This section describes how I searched for the strain along [111] under uniaxial stress at which the transverse strain of BeTe (zinc blende) equals 0.54 % within 0.06 %, with calculations at the CHGNet 0.3.0 level in the chgnet package. Only -2, -1, +1 and +2 % can be used as settings.

Starting at +1 %, I obtain -0.27 %.

I found the value to be too low. As a crystal that is stretched in one direction usually shrinks across it, the next setting to try was -2 %, and it gave 0.54 %.

That is close enough to the target of 0.54 %, and no further runs were needed.